Calculations with PET-OMAD-S in UPET serve to establish the pressure at which LaSb (rock salt) attains a density of 6.51 g/cm³, within 0.02 g/cm³. The available runs are restricted to the settings 0, 0.5, 1 and 2 GPa.

A first calculation at 0 GPa gives 6.34 g/cm³. The last value was too low. Because pressure raises the density, the search continued at 1 GPa, where the value is 6.44 g/cm³. A straight line through the last two runs reaches the target at about 1.70 GPa. The nearest available setting is 2 GPa, which gives 6.55 g/cm³. The results for 1 GPa and 2 GPa enclose the target of 6.51 g/cm³, but both miss it by more than the tolerance, and no other setting lies between them. The best available result is 6.55 g/cm³, for 2 GPa. A linear estimate puts the target at about 1.64 GPa.